This example asks at which pressure the band gap of ZnS (P6_3mc) equals 2.331 eV, to within 0.010 eV. We answer it by calculations in the unnamed code with PBEsol. Calculations are available only at the following settings: 0, 1.5, 3 and 4.5 GPa.

We start at 0 GPa and obtain 2.108 eV. Since the first run already sat at one end of the range of settings and its value was too low, the remaining candidates all lie on one side of it. Of these, 1.5 GPa comes next, and it gives 2.187 eV. A straight line through the last two runs reaches the target at about 4.2 GPa. The nearest available setting is 4.5 GPa, which gives 2.331 eV. This lies close enough to the target, and we stop here.